The task is to find, among 12 crystals of space group Amm2 that contain oxygen, a crystal whose band gap is 6.38 eV, allowing a deviation of 0.10 eV. We calculate the candidates one after another with B3LYP in VASP. These calculations start from crystal structures that had been relaxed with PBEsol. Before we begin, we collect the known values of mean atomic mass for all candidates in a table.

```
candidate	mean atomic mass (u)
BaTi2SnO6	44.8
ZrHf3O8	62.9
ZrTiPb2O6	64.9
HfTiPb2O6	73.7
La2YScO6	50.8
BaSrTi2O6	41.7
Li12Ga4SO11	20.4
Li12Sc4SO11	16.8
BaCaTi2O6	36.9
Li12Mn4SO11	18.3
BaTi2PbO6	53.6
BaTiO3	46.6
```

Among crystals of space group Amm2 that contain oxygen, a higher mean atomic mass has mostly gone together with a larger band gap in earlier results. This helps us decide which candidate to try next. A first calculation is made for Li12Ga4SO11. The result is 3.47 eV. We are below the target, so we look for a higher mean atomic mass. The choice falls on ZrHf3O8, with 62.9 u, which gives 6.39 eV. Since the value lies within the tolerance, this is the crystal we set out to find. In total the search required two runs.